Here's the question: at which pressure does the lattice parameter a of YNbO4 (P-4m2) reach 3.525 Å, to within 0.004 Å? We answer it with PBEsol calculations in GPAW. Our options for the calculation are 0, 5, 10, 15 and 20 GPa. Any answer has to be one of these.

We start at 0 GPa and get 3.548 Å. Here is the reasoning. The value is too high, and pressure usually shortens the lattice parameters. Following that, we pick 10 GPa and get 3.503 Å.

Drawing a straight line through these two points, the target falls at roughly 5.1 GPa. We go to 5 GPa, the closest setting we can use, and get 3.525 Å. Close enough to 3.525 Å, and the search ends after three runs.